### Searching point defects in crystals that contain arsenic for a target defect formation energy

The aim is to find, among 16 point defects in crystals that contain arsenic, one with a defect formation energy of 2.51 eV, within a tolerance of 0.10 eV. The calculations use PBE in GPAW and are done one candidate at a time. We already have the maximum shift of a host atom of every candidate from earlier calculations. These values are:

<table>
<tr><th>candidate</th><th>crystal structure</th><th>defect</th><th>max. shift of a host atom (Å)</th></tr>
<tr><td>Al3In3As5P</td><td>P3m1</td><td>As-on-In antisite (site 3 of 3), cell of 36 atoms</td><td>0.09</td></tr>
<tr><td>Al3InAs4</td><td>Amm2</td><td>In vacancy, cell of 31 atoms</td><td>0.43</td></tr>
<tr><td>Ga3Sb2As</td><td>P3m1</td><td>Sb vacancy (site 1 of 2), cell of 23 atoms</td><td>0.82</td></tr>
<tr><td>Al3As2P</td><td>C222</td><td>Al-on-As antisite (site 1 of 3), cell of 24 atoms</td><td>0.12</td></tr>
<tr><td>Al4As3P</td><td>Pmm2</td><td>As-on-Al antisite (next to 4 As), cell of 32 atoms</td><td>0.14</td></tr>
<tr><td>Al3GaB2As6</td><td>Cm</td><td>Ga interstitial, cell of 37 atoms</td><td>1.30</td></tr>
<tr><td>AlGa2As3</td><td>Pm</td><td>Ga-on-Al antisite (site 2 of 2), cell of 24 atoms</td><td>0.01</td></tr>
<tr><td>Ga2BiAs</td><td>P-4m2</td><td>As-on-Bi antisite, cell of 32 atoms</td><td>0.19</td></tr>
<tr><td>ZrCuSiAs</td><td>P4/nmm</td><td>As vacancy, cell of 31 atoms</td><td>0.14</td></tr>
<tr><td>AlGa3Bi2As2</td><td>P3m1</td><td>Ga-on-Al antisite, cell of 32 atoms</td><td>0.02</td></tr>
<tr><td>Ga3SbAs2</td><td>P3m1</td><td>As-on-Sb antisite (site 2 of 2), cell of 36 atoms</td><td>0.13</td></tr>
<tr><td>AlAs</td><td>zinc blende</td><td>As vacancy, cell of 31 atoms</td><td>0.23</td></tr>
<tr><td>Al8As5P3</td><td>Cm</td><td>As-on-P antisite (site 2 of 3), cell of 32 atoms</td><td>0.07</td></tr>
<tr><td>Al2AsP</td><td>P-4m2</td><td>As-on-P antisite, cell of 32 atoms</td><td>0.07</td></tr>
<tr><td>AlGa7As8</td><td>Cm</td><td>As vacancy (site 2 of 6), cell of 31 atoms</td><td>0.41</td></tr>
<tr><td>GaAlAs2</td><td>R3m</td><td>As-on-Ga antisite, cell of 28 atoms</td><td>0.16</td></tr>
</table>

For point defects in crystals that contain arsenic, earlier results suggest that a larger maximum shift of a host atom usually comes with a higher defect formation energy, and the search follows this.

First we calculate the As vacancy in ZrCuSiAs, which gives 2.11 eV. Too low. Moving to a larger maximum shift of a host atom, the search takes the As-on-Bi antisite in Ga2BiAs, at 0.19 Å, which returns −0.72 eV. This did not go as the rule of thumb suggested: the As-on-Bi antisite in Ga2BiAs is further from the target. The maximum shift of a host atom is only part of the picture, so we continue. Since the value falls short of the target, the Sb vacancy in Ga3Sb2As was taken next because of its larger maximum shift of a host atom of 0.82 Å. The result is 2.45 eV. That matches the target of 2.51 eV, so this crystal is the one sought.